# YGa4InN6 (Cm) with the biaxial strain in the (010) plane varied to match a required density

Task: find the biaxial strain in the (010) plane that gave YGa4InN6 (Cm) a density of 5.631 g/cm³, to within 0.010 g/cm³. The calculations were done with PBE in VASP 6.6.1. Only 0, +1.2, +2.4 and +3.6 % were open to calculation, so the answer had to be chosen from among these values.

We began at 0 % and obtained 5.889 g/cm³. At this stage the value was too high. It is known that stretching a crystal usually lowers its density. The search therefore continued with +1.2 %, and the result was 5.806 g/cm³. A straight line through the last two runs reached the target at about +3.7 %. The nearest available setting was +3.6 %, which gave 5.632 g/cm³. The value was within the tolerance of the target, which ended the search.